Which of 9 crystals that contain aluminium has a band gap of 1.55 eV, within 0.10 eV? The band gap is computed one candidate at a time with MS2 in GPAW 26.7.0. Geometries come from an earlier relaxation with PBEsol. For all candidates the mean atomic mass is known already:

| candidate | structure | mean atomic mass (u) |
|---|---|---|
| AlGaIrRu | P4mm | 97 |
| Al2CO | P-6m2 | 20 |
| AlGaO3 | R-3 | 29 |
| AlGaAsP | Pmc2_1 | 51 |
| AlInAs2 | R3m | 73 |
| Al3W | I4/mmm | 66 |
| AlCo3 | Cu3Au type | 51 |
| AlRu | CsCl type | 64 |
| Al6WO12 | R-3 | 28 |

The choice uses a trend from earlier results for crystals that contain aluminium: where the mean atomic mass is higher, the band gap is mostly smaller. Starting with Al2CO: 2.09 eV. Above the target. A higher mean atomic mass is tried with Al6WO12 (28 u), which gives 3.31 eV. The result of Al6WO12 moved away from the target, so the mean atomic mass is only part of the picture. Since the value is too high, the next candidate is AlGaAsP, whose mean atomic mass is higher (51 u). Result: 1.51 eV. That is the one, so no further candidates need to be checked.